The aim here is to find the number of layers at which the ionisation energy of GeS (Pnma) reaches 5.307 eV, within 0.004 eV. This is done with calculations using HSE06@PBE in GPAW. The crystal structures used here had been relaxed beforehand with a different method, rev-vdW-DF2. Calculations can only be carried out at the following settings: 1, 2, 3 and 4 layers.

A first run is made at 4 layers, and it gives 5.218 eV. Since the first result was too low and it came from the setting at the very end of the range, the search had to move in the only direction left. This led to 3 layers, which gave 5.251 eV.

The direction was right, but the step was not large enough, so 1 layer is tried next and gives 5.306 eV. The result is within the tolerance, so the search is complete after three runs.